To find which of 12 crystals that contain titanium has a Debye temperature of 854.4 K within 20.0 K, I calculated the candidates one by one using the unnamed plane-wave code at the r2SCAN level. Earlier calculations provide the following values of the volume per atom for the candidates.

| candidate | structure | volume per atom (Å³) |
|---|---|---|
| TiAl2O5 | Cmcm | 10.146 |
| ZrTi2TaN4 | P4mm | 10.495 |
| TiMnCo4Sn2 | P4/mmm | 13.560 |
| Ti2VC2N | I4mm | 9.503 |
| Sr2Ti2O5 | P4/mmm | 13.023 |
| Ti3Co4Rh | R-3m | 12.458 |
| Ti3NbN4 | P4/mmm | 9.832 |
| TiTaN2 | P-6m2 | 10.066 |
| Ti2NbCN2 | P3m1 | 10.114 |
| HfTiCO | P4/mmm | 10.962 |
| TiAlRu | I4mm | 14.685 |
| TiNiO3 | R-3 | 10.002 |

Among crystals that contain titanium, a larger volume per atom has mostly gone with a lower Debye temperature in earlier results. This guided the choice of candidates.

I began with TiAlRu, which gave 505.8 K.

As the result was below the target, the next candidate needed a smaller volume per atom. HfTiCO, with 10.962 Å³, gave 598.9 K.

The value was too low. Ti2VC2N has a smaller volume per atom (9.503 Å³) and gave 974.6 K.

From the last two results, a linear estimate pointed to a volume per atom of about 9.970 Å³. Among the remaining candidates, TiNiO3 was closest, with 10.002 Å³, and its result was 651.8 K.

I estimated the required volume per atom at about 9.689 Å³ with a straight line through the last two points. Ti3NbN4, at 9.832 Å³, was the closest match left and gave 841.0 K.

With this result inside the tolerance, this crystal is the one sought, found after five runs.